# Searching among crystals that contain silicon for a target minimum direct gap

The aim here is to identify, among 9 crystals that contain silicon, a crystal whose minimum direct gap equals 1.1 eV within 0.1 eV. Candidates are calculated one after another with optB88-vdW in CP2K. The structures used here are those obtained from a previous relaxation with PBEsol. Each candidate is listed below with its mean atomic mass, which does not need to be calculated.

```
candidate        mean atomic mass (u)
KAlSiO4 (P6_3)                   22.6
SiGeN2O (Cc)                     28.9
Si3GeO8 (Immm)                   23.7
HfSi4C5 (P3m1)                   35.1
SiGe (wurtzite)                  50.4
Si2Ge (C2/m)                     42.9
SiC (R3m)                        20.0
MgSiN2 (R3m)                     20.1
Si3Ge3N8 (P3)                    29.6
```

In earlier results for crystals that contain silicon, the mean atomic mass and the minimum direct gap mostly move in opposite directions, those with a higher mean atomic mass having a smaller minimum direct gap. This serves as a guide to the choice.

The first calculation, for SiGeN2O, gives a minimum direct gap of 3.9 eV. Since the value exceeds the target, the next candidate should have a higher mean atomic mass. The choice falls on SiGe (50.4 u), which gives 0.5 eV. Since the value falls short of the target, the next candidate should have a lower mean atomic mass. The choice falls on Si2Ge (42.9 u), which gives 1.2 eV. This crystal is therefore the one sought, and the search ends.